The task was to find the strain along [11-20] under uniaxial stress at which the volume per atom of Zn4CdSeS4 (R3m) reached 21.33 Å³, within 0.02 Å³. This was determined with Stillinger-Weber calculations in LAMMPS. Runs were possible only at -3.6, -2.4, -1.2 and 0 %.

At −1.2 %, the initial run yielded 21.29 Å³.

Because stretching a crystal usually gives it more volume, and because the value so far was too low, the search continued with 0 %. This run gave 21.39 Å³.

Between the neighbouring settings −1.2 % and 0 % the result crossed 21.33 Å³, but no available setting came within the tolerance. The best result was 21.29 Å³, from −1.2 %. A linear estimate placed the crossing near −0.7 %.